One of 14 films that contain oxygen is wanted with an ionisation energy of 4.96 eV, within 0.10 eV. Candidates are calculated one at a time with PBEsol, using Quantum ESPRESSO. For every candidate, the mean nearest-neighbour distance is known from previous calculations, as the following table shows.

```
candidate	crystal structure	film	mean nearest-neighbour distance (Å)
AlAgO2(11-20)	P6_3/mmc	4.3 Å	1.8663
Bi2SO2(101)	I4/mmm	7.3 Å	2.2943
ScAlO3(11-20)	R3c	10.1 Å	1.8948
Ga3InO6(100)	–	12 Å, In at the surface	1.8808
HfTiO4(100)	C2	9.7 Å	1.8822
KLaC2O6(100)	Pmn2_1	10.2 Å	1.5258
La3YO6(11-20)	P3m1	7.7 Å	2.2506
Bi2TeO2(101)	I4/mmm	3.8 Å	2.3152
La2SO2(10-11)	P-3m1	12.4 Å	2.4778
LaOF(11-20)	R-3m	6.0 Å	2.3807
RbAuO(110)	I4/mmm	20.9 Å	2.2828
Sc2O3(11-20)	R3m	10.2 Å	1.9911
In2O3(0001)	R-3c	9.7 Å	2.0748
ZnHgO2(11-20)	P3m1	5.0 Å	1.9057
```

Past results for films that contain oxygen suggest that a larger mean nearest-neighbour distance mostly comes with a lower ionisation energy. The search leans on that tendency when picking candidates.

First in line is KLaC2O6(100), with a calculated ionisation energy of 5.85 eV. The value lies above the target. A larger mean nearest-neighbour distance is needed, and AlAgO2(11-20), with 1.8663 Å, gives 5.29 eV. Drawing a straight line through the two latest results suggests a mean nearest-neighbour distance of roughly 2.0670 Å. The nearest remaining candidate is In2O3(0001), at 2.0748 Å, which yields 6.57 eV. In2O3(0001) breaks the rule of thumb by moving away from the target, so more than the mean nearest-neighbour distance must be at work. The search continues nonetheless. Being too high, the result points towards a larger mean nearest-neighbour distance, so La2SO2(10-11) is tried next. Its mean nearest-neighbour distance is 2.4778 Å, and it yields 4.86 eV. That falls inside the tolerance, so this is the crystal the search set out to find.